For AlAs (zinc blende) I looked for the pressure that gives a band gap of 2.081 eV, accepting a deviation of up to 0.005 eV. The calculations were done with HSE06 in PySCF. The crystal structures were relaxed beforehand with PBEsol. I can run the calculation at 0, 2, 4 and 6 GPa and at no other setting.

A first calculation at 0 GPa yields 2.117 eV. The first run was at the end of the setting range, and its value was too high. With only one direction left, I moved to 2 GPa, which gave 2.079 eV. The result is within tolerance of the target, so no further runs are needed. Total: two runs.